Calculations with PBE+D3 in CP2K are used to find, among 8 sheets that contain sulfur, one whose electron affinity equals 3.39 eV within 0.07 eV. One candidate is calculated at a time. All calculations start from structures previously relaxed with PBE+D3(BJ).

For reference, the band gaps of the candidates, taken from earlier calculations, are as follows.

```
candidate                    form  band gap (eV)
In2S3                    2 layers          0.812
SiS2                     3 layers          3.106
SnS2                 single layer          1.554
GaS        turned 180°, S over Ga          2.092
SnSeS                    3 layers          0.798
GaInS2                   4 layers          1.216
As2S3                    2 layers          1.732
CaBiS2F              single layer          0.722
```

For sheets that contain sulfur, earlier results indicate that band gap and electron affinity mostly move in opposite directions. Candidates with a larger band gap are therefore expected to have a smaller electron affinity. The first calculation, for SnS2, yields 5.38 eV. To bring the result down, a crystal with a larger band gap is chosen, namely SiS2 at 3.106 eV, and it yields 3.37 eV. This crystal is the one that was sought, and the search ends here.